This search varies the biaxial strain in the (001) plane for LiInO2 (I4_1/amd). The target is a minimum direct gap of 3.952 eV, give or take 0.020 eV. The calculations use HSE06@PBE in GPAW. The geometries used here were relaxed with PBEsol first. The settings available for runs are 0, +1.2, +2.4 and +3.6 %, and no others.

At +1.2 %, the first run yields 3.994 eV. The value is too high. With one point the direction is unclear. At 0 %, the second run gives 4.032 eV.

The last two runs, joined by a straight line, hit the target near +2.5 %. The closest available setting is +2.4 %, which gives 3.917 eV. No setting meets the target. The results for the neighbours +1.2 % and +2.4 % bracket 3.952 eV, but both miss the tolerance. The nearest is +2.4 %, at 3.917 eV. Linear interpolation puts the target near +1.9 %.